For TaAgO3 (cubic perovskite), the biaxial strain in the (001) plane is varied until the band gap comes within 0.006 eV of 2.789 eV, with each setting calculated in ABINIT at the G0W0@PBE level. The geometries are those obtained from an earlier relaxation with PBEsol. Calculations can be performed only at -3, -2, -1 and 0 %.

The initial setting is 0 %, for which the calculation gives 2.670 eV.

The first run was made at the extreme setting of the range, and the value obtained there was too low. Only settings on one side remain, so −1 % is run next. It gives 2.701 eV.

A linear estimate places the target at about −3.8 %. Since −3 % is the nearest setting available, the next run is made there, with a result of 2.788 eV.

With this result inside the tolerance, the search is complete after three runs.